Finding the strain along [1-100] under uniaxial stress that gives Ga3InTe4 (P3m1) a prescribed volume per atom

For Ga3InTe4 (P3m1), the volume per atom depends on the strain along [1-100] under uniaxial stress. The aim is to find the setting that gives 31.44 Å³ within a tolerance of 0.03 Å³, and PBE+D3(BJ) calculations in VASP 6.6.1 are used for this. Calculations can be carried out at the following settings only: -2, -1, 0, +1 and +2 %.

At 0 %, the calculation yields 31.13 Å³. The next setting is fixed by the observation that stretching a crystal usually gives it more volume. As the present value is too low, the run is made at +2 %. It gives 31.42 Å³. The required value, 31.44 Å³, is reproduced within the tolerance, and the search is concluded.